The target is a density of 3.71 g/cm³ for AlGaPN (Pmm2), with a tolerance of 0.01 g/cm³. The setting varied is biaxial strain in the (001) plane. Each run is a PBE calculation in GPAW. Only -2, -1, 0, +1 and +2 % can be used as settings.

First run: 3.81 g/cm³ at -2 %.

The last result was too high. The choice of the next setting follows from the fact that stretching a crystal usually lowers its density. That setting is 0 %. It yields 3.74 g/cm³.

A straight line through the last two runs reaches the target at about +0.9 %. The nearest available setting is +1 %. It gives 3.71 g/cm³.

This is within the tolerance of the target. The search ends.